This memo records a search among 9 crystals of space group P-3m1 for a band gap of 2.367 eV within 0.100 eV, calculating one candidate at a time with LDA in GPAW. Before these calculations, all structures had been relaxed with PBE. The table below gives the mean atomic mass of every candidate, which is known beforehand.

| candidate | mean atomic mass (u) |
|---|---|
| HfTiN2 | 64 |
| YScAl2O6 | 28 |
| In2AuSn | 136 |
| Ca2MgF6 | 24 |
| MnCuTe2 | 93 |
| MgHg2N2 | 91 |
| RbAu3O2 | 118 |
| LaYGa2O6 | 46 |
| Pb6SeS5 | 124 |

Earlier results for crystals of space group P-3m1 show that a higher mean atomic mass mostly goes with a smaller band gap. This guides the choice among crystals of space group P-3m1.

First run: In2AuSn, giving 0.000 eV. Since the value falls short of the target, MgHg2N2 is chosen next for its lower mean atomic mass of 91 u. Result: 0.000 eV. The result is below the target, so the next candidate has a lower mean atomic mass: LaYGa2O6, at 46 u. It gives 2.365 eV. This crystal meets the target of 2.367 eV within tolerance. The search ends after three runs.